## Finding the strain along [010] under uniaxial stress that gives YVO3 (Imma) a set volume per atom

We calculate the volume per atom of YVO3 (Imma) with PBEsol in VASP at several values of the strain along [010] under uniaxial stress until it equals 11.04 Å³ within 0.01 Å³. The available settings are -2, -1, 0, +1 and +2 %, and no others.

Start at -2 %, which gives 10.93 Å³. The value is too low. Since stretching a crystal usually gives it more volume, the next setting is -1 %, which gives 10.99 Å³.

A straight line through the last two runs reaches the target near -0.2 %. The nearest available setting, 0 %, gives 11.04 Å³. This matches 11.04 Å³ within the tolerance. The search ends after three runs.